**Determination of the biaxial strain in the (100) plane required for a given volume per atom of Al2GaN3 (I4/mmm)**

This section determines, by calculation with CHGNet 0.3.0 in the chgnet package, the biaxial strain in the (100) plane that gives Al2GaN3 (I4/mmm) a volume per atom of 8.683 Å³ to within 0.010 Å³. At settings other than -2.25, -1.5, -0.75 and 0 %, no runs could be done.

At 0 %, the first calculation yields 8.935 Å³.

The current result is too high, and stretching a crystal usually gives it more volume. This fixes the side on which the next setting is chosen. At −1.5 % the calculation gives 8.774 Å³.

A straight line fitted through the two latest points meets the target near −2.35 %. The closest setting available, −2.25 %, yields 8.689 Å³.

This lies within the tolerance, and the search ends after three runs.

The following table records each run in the sequence in which it was made.

| strain (%) | volume per atom (Å³) |
|---|---|
| 0 | 8.935 |
| −1.5 | 8.774 |
| −2.25 | 8.689 |